The electronic permittivity of crystals that contain barium: finding a match to a target

One at a time, 12 crystals that contain barium are calculated with r2SCAN in the unnamed plane-wave code until one has an electronic permittivity of 4.012, within 0.050.

For each candidate, the band gap is known from earlier calculations:

```json
[
  {"candidate": "Ba2SrO3", "structure": "Cmcm", "band gap (eV)": 3.051},
  {"candidate": "Ba2ZrPdO6", "structure": "Fm-3m", "band gap (eV)": 1.463},
  {"candidate": "BaCaScTaO6", "structure": "F-43m", "band gap (eV)": 3.679},
  {"candidate": "BaNa2SiSe4", "structure": "I-42m", "band gap (eV)": 2.669},
  {"candidate": "BaIF", "structure": "P4/nmm", "band gap (eV)": 4.529},
  {"candidate": "Ba2YNbO6", "structure": "Fm-3m", "band gap (eV)": 3.534},
  {"candidate": "Ba3BPO3", "structure": "P6_3/mmc", "band gap (eV)": 1.758},
  {"candidate": "BaZnF4", "structure": "Cmc2_1", "band gap (eV)": 5.438},
  {"candidate": "Ba2YSbO6", "structure": "Fm-3m", "band gap (eV)": 4.759},
  {"candidate": "BaSr2O3", "structure": "Cmcm", "band gap (eV)": 3.177},
  {"candidate": "BaSrO2", "structure": "P4/mmm", "band gap (eV)": 2.619},
  {"candidate": "Ba3MgNb2O9", "structure": "P-3m1", "band gap (eV)": 3.300}
]
```

The choice is guided by earlier results for crystals that contain barium: where the band gap is larger, values of electronic permittivity are mostly lower.

For BaSr2O3, the first candidate, the electronic permittivity is 3.850. That is too low, so a crystal with a smaller band gap comes next: BaNa2SiSe4, with 2.669 eV. It gives 4.491. A straight line through the last two results puts the target at a band gap of about 3.049 eV. Of the crystals left, Ba2SrO3 comes nearest (3.051 eV), and it gives 4.038. Being close enough to 4.012, this crystal ends the search.